Which of 12 point defects in crystals that contain nitrogen reaches a change in volume per atom of -0.99 %, within 0.20 %? r2SCAN calculations in VASP test one candidate at a time. The distance to the site's neighbours of every candidate is known from earlier calculations and listed below.

| candidate | crystal structure | defect | mean distance to neighbours (Å) |
|---|---|---|---|
| ScIn5N6 | R3 | S-doped, cell of 24 atoms | 2.5446 |
| ZrHfTiN3 | P3m1 | 25% Sc | 2.2566 |
| Nb4Al2CN | P-3m1 | Bi-doped, cell of 32 atoms | 2.7205 |
| ZrTi2N3 | P-3m1 | 25% Nb | 2.2445 |
| Ti4CN3 | Cmmm | 8.33% F | 2.3028 |
| Al5Ga3N8 | Pm | Sn-doped, cell of 32 atoms | 2.1396 |
| Hf3TaNb2N6 | P3m1 | 16.7% S | 2.5816 |
| Zr2HfN3 | P-3m1 | Pb-doped, cell of 24 atoms | 2.4777 |
| HfWN | P31m | 16.7% C | 2.1748 |
| ZrHfCN | R3m | 14.3% O | 2.3707 |
| AlGa3P2N2 | P3m1 | C-doped, cell of 32 atoms | 2.0162 |
| ZrTiCN | R3m | Sn-doped, cell of 28 atoms | 2.2753 |

Earlier results for point defects in crystals that contain nitrogen show that a larger distance to the site's neighbours mostly goes with a larger change in volume per atom, which guides the choice.

ZrHfTiN3 with 25% Sc comes first. Its change in volume per atom is -0.55 %.

The result is too high. Next comes ZrTi2N3 with 25% Nb, whose distance to the site's neighbours is smaller (2.2445 Å). It gives -1.06 %.

This crystal is the one the search was looking for.